Finding the share of Ge replaced by Si that gives Ge3N4 (I-43d) the wanted Poisson's ratio

For Ge3N4 (I-43d), I'm looking for the share of Ge replaced by Si that gives a Poisson's ratio of 0.2613 ± 0.0020, using PET-OMat-S+D3(BJ) in UPET. The settings we could run are 0, 16.7, 50, 83.3 and 100 %. Nothing in between was computed.

Starting at 0 % gives 0.2792. The value from the first run is too high, and that run used the end setting of the range. So the only settings worth trying are on the opposite side. With 16.7 % the result is 0.2725. The last two runs, joined by a straight line, hit the target at roughly 45 %. 50 % is the nearest setting I can use, and it gives 0.2618. That meets the target of 0.2613 within the tolerance. The search is finished.